# Screening crystals that contain platinum for a prescribed refractive index

The question to be answered is which of 11 crystals that contain platinum has a refractive index of 4.6, within 0.1. The refractive index is calculated for one candidate at a time with PBE in the unnamed code.

The table below lists the band gap of the candidates, taken from earlier calculations.

| candidate | structure | band gap (eV) |
|---|---|---|
| TiPtSn | half-Heusler | 0.8 |
| ZrPtSn | half-Heusler | 1.0 |
| HfPtSn | half-Heusler | 0.9 |
| Ag2PtF6 | P-3m1 | 2.0 |
| Na2PtO2 | Immm | 1.4 |
| Rb2PtF6 | P-3m1 | 2.6 |
| Cs3RbPt2Cl12 | P-4m2 | 2.0 |
| HfPtSi | half-Heusler | 1.3 |
| Cs2PtF6 | P-3m1 | 2.6 |
| Cs2PtCl6 | Fm-3m | 2.0 |
| K2PtF6 | P-3m1 | 2.5 |

Among crystals that contain platinum, a larger band gap has mostly been found to go with a lower refractive index. The choice of candidates is guided accordingly. The first candidate chosen is Na2PtO2. Its refractive index is calculated as 2.1. As the result is too low, TiPtSn is taken next, its band gap of 0.8 eV being smaller. The calculation gives 4.6. Since the target of 4.6 is met within the tolerance, this crystal is taken as the answer.